I ask which of 9 films that contain sulfur has an electron affinity of 2.693 eV, within 0.080 eV, and calculate the electron affinity for one candidate at a time with HSE06 in VASP. The structures used here had been relaxed beforehand with PBEsol, not with the method of the calculations themselves. For each candidate, the table gives its band gap from earlier calculations.

```
candidate,crystal structure,film,band gap (eV)
Mg2SeS(010),Pmmn,10.6 Å,2.966
Mg5SeS4(11-20),R3m,6.0 Å,3.862
AlAgS2(110),I-42d,4.0 Å,3.789
Cd2SeS(11-20),P3m1,8.4 Å,2.714
Ru2Te3S(010),–,"13 Å, S at the surface",0.664
VBS4(100),I-4,5.1 Å,1.596
TiSnS4(110),Imma,5.0 Å,1.601
PbSnS2(100),C2/m,20.6 Å,0.902
Pb4Se3S(110),P4/mmm,6.0 Å,1.894
```

Earlier results for films that contain sulfur show that those with a larger band gap mostly have a smaller electron affinity, and I use this to guide the choice.

1. Ru2Te3S(010) comes first and gives 4.638 eV.
2. Too high. I therefore pick Mg2SeS(010), whose band gap is larger at 2.966 eV, and obtain 2.683 eV.

This is the crystal I was looking for.